The aim is to find the biaxial strain in the (001) plane at which the in-plane stress of BiSCl (Pnma) reaches -0.17 GPa, within 0.04 GPa. Calculations with PBE+D3(BJ) in VASP are used to answer this. Calculations are available only at the settings -1, -0.5, +0.5 and +1 %.

Starting at +0.5 %, the calculation produces 0.18 GPa. The value so far is too high. Since more stretching needs more tensile stress, the next run used -0.5 %, which gave -0.19 GPa. The result falls within the tolerance, which ends the search after two runs.